### Adjusting thickness of a film with (11-20) faces to reach a target electron affinity in ZnCdTe2 (P3m1)

We want the thickness of a film with (11-20) faces at which ZnCdTe2 (P3m1) has an electron affinity of 3.46 eV, with a tolerance of 0.04 eV. Each run is a WC calculation in SIESTA. All structures had first been relaxed with PBE. The properties were then calculated with another method. Only the following settings can be used in a run: 4.5, 6.8, 9 and 11.3 Å.

The first setting tried is 4.5 Å, which gives 3.04 eV.
The result of the first run, made at the edge of the range of settings, was below the target. This leaves settings on one side only. Of these, 9 Å is run next, with the result 3.63 eV.
The target lies between the results at 4.5 Å and 9 Å. So the next run is at 6.8 Å, which lies between them. It gives 3.47 eV.
This result is within the tolerance, and the search ends after three runs.